This search looked among 12 crystals that contain silver for one with a minimum direct gap of 1.66 eV, within 0.10 eV, calculating one candidate after another with HSEsol in VASP. Relaxation of the structures had been done with PBEsol, ahead of the calculations listed here. For all candidates the mean atomic mass was known in advance:

```
candidate	structure	mean atomic mass (u)
AlAgO2	P6_3/mmc	42
GaAgO2	P6_3/mmc	52
Ba2AgClO2	R-3m	75
AgBiSe2	R-3m	119
GaAgSe2	I-42d	84
Cs2ScAgCl6	P4/mmm	63
ScInAg2O4	P-3m1	55
YAgO2	P6_3/mmc	57
Sc2CuAgCl8	P-4	45
AgBiS2	R-3m	95
Al2CuAgCl8	P-4	42
AgBiO2	R-3m	87
```

Previous results for crystals that contain silver indicated that the minimum direct gap mostly fell as the mean atomic mass rose, those with a higher mean atomic mass having a smaller minimum direct gap. The search followed this.

Sc2CuAgCl8 came first and gave a minimum direct gap of 4.03 eV. The value was above the target. A higher mean atomic mass was needed, and AgBiO2, at 87 u, gave 3.06 eV. Being too high, the result pointed to a higher mean atomic mass. AgBiSe2 (119 u) was calculated next and gave 1.23 eV. The result was too low. Next came AgBiS2, with a lower mean atomic mass of 95 u, which gave 1.71 eV. Its result matched 1.66 eV within the tolerance, which made it the crystal looked for.